# Refractive index across crystals that contain chlorine

Question: which of 17 crystals that contain chlorine has a refractive index of 1.77, within 0.03? We calculate the refractive index one candidate at a time, using PBE+D3(BJ) in VASP. For each candidate, the band gap is known from earlier calculations. The table lists these values.

\begin{tabular}{lr}
\hline
candidate & band gap (eV) \\
\hline
ZrHfCl8 (P2) & 3.613 \\
Mg2Br3Cl (Cm) & 4.589 \\
LaTeCl (P6\_3mc) & 2.216 \\
BaCl2 (Pnma) & 5.050 \\
MgCl2 (Cmcm) & 3.595 \\
SrHCl (P4/nmm) & 4.004 \\
AlClO (Pmmn) & 5.784 \\
InSbI3Cl3 (P3) & 1.961 \\
AuCl (P4\_2/ncm) & 1.858 \\
SiPCl (Ima2) & 1.396 \\
BiSbI3Cl3 (P3) & 2.176 \\
CdCl2 (fluorite) & 1.548 \\
TiCl4 (P2/c) & 2.398 \\
CdCl2 (P-4m2) & 2.950 \\
ScAgCl4 (P2/m) & 1.750 \\
MgB2Cl8 (P-3m1) & 3.521 \\
BiSCl (Pnma) & 1.803 \\
\hline
\end{tabular}

Earlier results for crystals that contain chlorine show a trend. Those with a larger band gap mostly have a lower refractive index. We use this to guide the choice.

The first candidate is Mg2Br3Cl. Its refractive index comes out as 1.81.

Above target. The next choice is BaCl2, with a larger band gap of 5.050 eV. Its result is 1.81.

Too high. We move to a larger band gap and try AlClO (5.784 eV). The result is 1.75.

This crystal meets the target of 1.77 within the tolerance. We stop here, after three runs.